## Finding a target density among crystals of space group Fm-3m

This part of the data set asks which of 13 crystals of space group Fm-3m has a density of 6.99 g/cm³, within 0.30 g/cm³. The density is calculated for one candidate at a time with PET-OMat-S in UPET. The following table shows the mean atomic mass of all candidates, known in advance.

<table>
<tr><th>candidate</th><th>mean atomic mass (u)</th></tr>
<tr><td>Ba2LaFeO6</td><td>56.5</td></tr>
<tr><td>Sc2AlFeO6</td><td>26.9</td></tr>
<tr><td>Rb3Bi</td><td>116.3</td></tr>
<tr><td>ZrVF6</td><td>32.0</td></tr>
<tr><td>K2InAuCl6</td><td>60.3</td></tr>
<tr><td>Ba2TiPbO6</td><td>62.6</td></tr>
<tr><td>Li3As</td><td>23.9</td></tr>
<tr><td>MnFeNi6</td><td>57.9</td></tr>
<tr><td>MnFePt6</td><td>160.2</td></tr>
<tr><td>MnFePd6</td><td>93.7</td></tr>
<tr><td>Na2LiScCl6</td><td>31.1</td></tr>
<tr><td>Li3Ag</td><td>32.2</td></tr>
<tr><td>Co9S8</td><td>46.3</td></tr>
</table>

For crystals of space group Fm-3m, the mean atomic mass and the density have mostly risen together in earlier results. Those with a higher mean atomic mass tend to have a higher density, and this guides the choice.

First, K2InAuCl6 is calculated. Its density is 3.46 g/cm³.

To bring the result up, the search picks a crystal with a higher mean atomic mass: MnFePd6 (93.7 u). It gives 10.46 g/cm³.

By a linear estimate from the last two results, the target corresponds to a mean atomic mass near 77.1 u. The closest remaining candidate is Ba2TiPbO6 (62.6 u), which yields 7.08 g/cm³.

This is the crystal that was looked for, found after three runs.